Which of 11 crystals of two elements has a band gap of 3.42 eV within 0.10 eV? To answer this, the band gap was calculated candidate by candidate using PBE+U in Elk 10.4.9. The calculations used crystal structures that had been relaxed with PBEsol. The mean atomic mass of each candidate, known beforehand, is listed below.

| candidate | structure | mean atomic mass (u) |
|---|---|---|
| AuCl | wurtzite | 116.2 |
| HfO2 | fluorite | 70.2 |
| ZrO2 | fluorite | 41.1 |
| CuCl | zinc blende | 49.5 |
| AgCl | wurtzite | 71.7 |
| ZnS | zinc blende | 48.7 |
| CuCl | wurtzite | 49.5 |
| MgS | zinc blende | 28.2 |
| LiCl | wurtzite | 21.2 |
| CdS | zinc blende | 72.2 |
| CuCl | rock salt | 49.5 |

For crystals of two elements, earlier results indicate that the band gap tends to be smaller when the mean atomic mass is higher. This was used to select the next candidate.

1. The first candidate is CuCl (wurtzite), with a band gap of 1.72 eV.
2. The value lies below the target. LiCl, whose mean atomic mass is lower at 21.2 u, was calculated next and gives 5.98 eV.
3. Connecting the last two results by a straight line gives a mean atomic mass of about 38.2 u for the target. The next candidate, ZrO2 (41.1 u), gives 3.40 eV.

The result matches the target of 3.42 eV within the tolerance, so this is the crystal sought.